At which biaxial strain in the (100) plane does the volume per atom of SiO2 (rutile) reach 7.772 Å³, within 0.010 Å³? We answer this with calculations using PBEsol+D3 in SIESTA 5.4.2. Only a fixed set of settings is available. These are -1.6, -0.8, 0, +0.8 and +1.6 %.

At 0 %, the first run gives 7.837 Å³. The result so far is too high. We know that stretching a crystal usually gives it more volume. So the next run uses -0.8 %. It gives 7.776 Å³. The value lies within the tolerance. We stop after two runs.